The task is to find which of 13 crystals that contain lithium has a minimum direct gap of 3.50 eV, within 0.10 eV. The minimum direct gap is calculated for one candidate at a time with PBE in FLEUR. The candidates and their known mean atomic mass are listed below.

| candidate | structure | mean atomic mass (u) |
|---|---|---|
| LiTaS2 | P6_3/mmc | 63.00 |
| LiZnP | half-Heusler | 34.43 |
| Li6Br3N | Fm-3m | 29.54 |
| NaLiNb2O4 | P-3m1 | 34.97 |
| LiBiTe2 | R-3m | 117.78 |
| Li3Bi | P6_3/mmc | 57.45 |
| Li6TeO6 | R-3 | 20.40 |
| LiMg6InO8 | P4/mmm | 24.72 |
| Li6Br3N | I4/m | 29.54 |
| Li6MoO6 | R-3 | 17.97 |
| LiMgF3 | cubic perovskite | 17.65 |
| NaLiTa2O4 | P-3m1 | 56.98 |
| LiCl | NiAs type | 21.20 |

Earlier results for crystals that contain lithium show that those with a higher mean atomic mass mostly have a smaller minimum direct gap. This guides the choice of candidates.

1. Starting with Li6Br3N (Fm-3m), the calculated minimum direct gap is 2.32 eV.
2. Since the value falls short of the target, the search moves to a lower mean atomic mass and takes LiMgF3 (17.65 u). Its result is 3.83 eV.
3. A linear estimate from the last two results puts the target near a mean atomic mass of 20.25 u. The nearest remaining candidate is Li6TeO6 (20.40 u), which yields 3.49 eV.

This meets the target within the tolerance, and the crystal sought is thus identified.